# Matching a target entropy at 298 K within a set of crystals of the Cu3Au type

Which of 14 crystals of the Cu3Au type has an entropy at 298 K of 54.0 J/(K·mol of atoms), within 0.9 J/(K·mol of atoms)? We calculate the entropy at 298 K with PET-OMAD-S in UPET 0.3.1, one candidate after another. For each candidate, the mean nearest-neighbour distance is already known from earlier calculations:

```
candidate	mean nearest-neighbour distance (Å)
Pt3Ir	2.7536
YPb3	3.4002
TiZn3	2.7250
Al3Ag	2.8483
CuPt3	2.7151
CuAu3	2.8067
LuPd3	2.8448
CuPd3	2.6930
LaTl3	3.3981
RhIr3	2.6989
Pd3Pb	2.8564
LaBi3	3.5088
CuMo3	2.7229
Pd3Pt	2.7440
```

The choice follows a trend from earlier results for crystals of the Cu3Au type: where the mean nearest-neighbour distance is larger, the entropy at 298 K is mostly higher as well.

We begin with CuPd3, which gives 34.5 J/(K·mol of atoms). This is too low, so we turn to a crystal with a larger mean nearest-neighbour distance: YPb3, with 3.4002 Å, which gives 54.2 J/(K·mol of atoms). This crystal is the one the search looks for, so it ends here.